# Search over share of Y replaced by Al for a target lattice parameter a in YScN2 (C2)

This search fixes the share of Y replaced by Al for which YScN2 (C2) reaches a lattice parameter a of 5.73 Å, give or take 0.02 Å. Calculations: PET-OMat-S+D3(BJ), UPET. We can run the calculations only at 0, 33.3, 66.7 and 100 %.

The run at 66.7 % gives 5.38 Å. The result lies below the target. To find out which way to go, we run at 0 % and get 5.74 Å.

The value is close enough to 5.73 Å, so the search closes after two runs. An interpolation between the runs puts an exact 5.73 Å near 1.9 %.